To find the biaxial strain in the (0001) plane at which Mg2ZnO3 (P-3m1) attains a density of 4.692 g/cm³, within 0.007 g/cm³, we performed a series of rigid-ion Morse calculations with LAMMPS 22 Jul 2025. Since runs are possible only at -0.75, 0, +0.75 and +1.5 %, the answer is restricted to these values.

At 0 %, the initial run gives 4.787 g/cm³. It is known that stretching a crystal usually lowers its density. As the current result was too high, this pointed to +1.5 % as the next setting, and the run there gave 4.690 g/cm³. The result is thus within the tolerance, and the search concluded after two runs in total.